Using PBEsol in GPAW, we look for the biaxial strain in its plane that brings the minimum direct gap of PbI2 (single layer) to 2.83 eV, with a tolerance of 0.01 eV. The available settings are limited to -1, 0, +1 and +2 %.

Our first try is at 0 %, which gives 2.80 eV. Since the value is too low and one run shows no direction, we add a run at -1 %. It comes out at 2.83 eV. This lies within the tolerance around the target of 2.83 eV, and the search stops after two runs.